Finding a wanted band gap among crystals of space group I-4

Find one of 15 crystals of space group I-4 whose band gap is 2.040 eV, within 0.100 eV. You compute the candidates one after another using PBEsol in the unnamed code. The following table shows, for each candidate, the volume per atom that earlier calculations report.

| candidate | volume per atom (Å³) |
|---|---|
| ZrHf5N8 | 15.248 |
| VAlSe4 | 25.182 |
| ZnAu2SnSe4 | 25.450 |
| NbPS4 | 24.609 |
| Zn4SiSnO8 | 12.308 |
| BeSO4 | 11.872 |
| HfGe5N8 | 11.968 |
| ZnBeGe2N4 | 10.216 |
| SrMgMoPbO6 | 12.310 |
| TiZnCuAgS4 | 19.614 |
| NiCu2SnS4 | 18.372 |
| MgGa2Te4 | 31.430 |
| Mg2SiSnN4 | 12.209 |
| BeAg2GeS4 | 19.201 |
| Zn2GePbP4 | 21.530 |

Past results for crystals of space group I-4 guide the search. In these crystals a larger volume per atom mostly means a smaller band gap.

For ZrHf5N8, the first candidate, you obtain 1.652 eV.

The result lies below the target. You move to a smaller volume per atom and pick SrMgMoPbO6 (12.310 Å³), which yields 2.081 eV.

That matches the target of 2.040 eV, and the search ends after two runs.